# Effect of biaxial strain in the (001) plane on the volume per atom of Si3GeO8 (C2)

The biaxial strain in the (001) plane at which Si3GeO8 (C2) attains a volume per atom of 15.41 Å³, within 0.05 Å³, is sought through calculations with MACE-MPA-0 in MACE. Values exist only at -1.6, -0.8, 0, +0.8 and +1.6 %, with no intermediate settings.

A first calculation at 0 % yields 15.70 Å³.

The value so far is too high. Since stretching a crystal usually gives it more volume, the next run uses -0.8 %, which gives 15.44 Å³.

The target of 15.41 Å³ is thus met within the tolerance.